# Effect of biaxial strain in the (0001) plane on the volume per atom of KLiTa2O6 (R3)

The search determines the biaxial strain in the (0001) plane at which the volume per atom of KLiTa2O6 (R3) reaches 12.453 Å³ to within 0.030 Å³, using PBEsol calculations in VASP. Values exist only at -1.5, -0.75, 0, +0.75 and +1.5 %, with no intermediate settings.

Run one, at 0 %, gives 12.318 Å³.
With the current value too low, the search moves to +0.75 %, because stretching a crystal usually gives it more volume. This setting gives 12.472 Å³.
As this lies within the tolerance, no further runs are needed. The search took two runs.
The exact target of 12.453 Å³ corresponds, by interpolation, to about +0.657 %.